To identify which of 8 crystals of three elements has a band gap of 0.5 eV within 0.1 eV, we compute the band gap of individual candidates sequentially with MS2 in GPAW. Structural relaxation preceded the present calculations and was carried out with PBEsol. The candidates and their known mean atomic mass are listed as follows.

| candidate | structure | mean atomic mass (u) |
|---|---|---|
| CdAgSb | half-Heusler | 114 |
| TiGe2O6 | C2 | 32 |
| SrCo2Ge2 | I4/mmm | 70 |
| MgScAu2 | Heusler | 116 |
| InAlN2 | I-42d | 42 |
| TiHgPd2 | Heusler | 115 |
| AgAuS | Cmcm | 112 |
| Zn4Te3S | Cm | 85 |

For crystals of three elements, prior data suggest that the mean atomic mass and the band gap move in opposite directions: a higher mean atomic mass mostly coincides with a smaller band gap. This relation is used to guide the search.

1. The first candidate is TiHgPd2, with a calculated band gap of 0.0 eV.
2. The result being too low, the search proceeds to AgAuS, whose mean atomic mass of 112 u is lower. It returns 0.5 eV.

This crystal is therefore the one sought, and the search ends after two runs.